The question is which of 8 crystals of space group P-42_1m has a transverse speed of sound of 1.2 km/s, within 0.1 km/s. To answer it, the transverse speed of sound is calculated with SevenNet-0 in SevenNet, one candidate after the other.

Below, the mean nearest-neighbour distance of each candidate is given as found in earlier calculations.

| candidate | mean nearest-neighbour distance (Å) |
|---|---|
| Y2Si3P4O3 | 2.012 |
| TiSiO4 | 1.816 |
| TlBiF4 | 2.324 |
| Y2Si3As4O3 | 2.070 |
| MgSb2O6 | 1.962 |
| VGeO4 | 1.918 |
| HfGeO4 | 1.949 |
| MgTa2O6 | 1.939 |

Among crystals of space group P-42_1m, a larger mean nearest-neighbour distance mostly goes with a lower transverse speed of sound, according to earlier results. The search uses this to choose the next candidate. For HfGeO4, the first candidate, the calculated transverse speed of sound is 3.6 km/s. This is too high, so a crystal with a larger mean nearest-neighbour distance is tried next: TlBiF4, whose mean nearest-neighbour distance is 2.324 Å. It gives 1.2 km/s. This crystal meets the target within the tolerance, which ends the search after two runs.